This search goes through 10 crystals that contain germanium to find one with a volume per atom of 17.60 Å³, within 0.80 Å³. The volume per atom is calculated for one candidate at a time, using rev-vdW-DF2 in CP2K. Here are the candidates with their known mean atomic mass:

```
candidate,structure,mean atomic mass (u)
InGe4Bi3Te10,Pm,128
Ge2SnC,R3m,69
GeSn2Se3,P-3m1,91
GeSnTe2,Pmn2_1,112
Nb4Ge3Pb4C5,P3m1,92
SiGe4PbN8,C2/m,46
SiGe5,P3m1,65
Si3GeC4,P3m1,26
Ge3C,P3m1,57
Ge2TeSe,P4/mmm,88
```

For crystals that contain germanium, earlier results suggest that the mean atomic mass and the volume per atom tend to rise together: a higher mean atomic mass mostly means a larger volume per atom. That guides which candidate to try.

The first candidate, GeSnTe2, gives 31.83 Å³.

That is too high, so we pick a crystal with a lower mean atomic mass next: Ge3C, whose mean atomic mass is 57 u. It gives 17.86 Å³.

This crystal meets the target of 17.60 Å³ within the tolerance, and the search ends.